For Cd3HgSe2S2 (Pmm2) we set out to find the biaxial strain in the (100) plane at which its density reaches 5.769 g/cm³, within 0.008 g/cm³, by calculation with PBE+D3(BJ) in CP2K 2026.2. Only the settings -1.5, -0.75, 0, +0.75 and +1.5 % were available for runs, and no values between them have been computed.

At 0 %, the first calculation returned 5.815 g/cm³.

Since stretching a crystal usually lowers its density, and the value found so far was too high, the search shifted to +0.75 %, where the result was 5.774 g/cm³.

That is close enough to the target of 5.769 g/cm³, and no further runs were needed.